Using LDA in VASP, the maximum atomic spin moment of Fe2CoNi (Pmmm) is calculated at several values of the biaxial strain in the (001) plane until it comes to 1.735 μB, within 0.010 μB. The available settings are -2, -1, 0, +1 and +2 %. Runs at other values are not possible.

Starting at 0 %, the value comes out as 1.697 μB.

The result lies below the target. To find the direction, a second point is calculated at -1 %. It gives 1.643 μB.

A straight line through the last two runs reaches the target at about +0.7 %. The nearest available setting is +1 %, which gives 1.758 μB.

No available setting meets the tolerance. The target 1.735 μB falls between the results of the neighbouring settings 0 % and +1 %. Of these, +1 % comes closest, at 1.758 μB. Drawing a straight line between the two results, the target would be reached at about +0.6 %.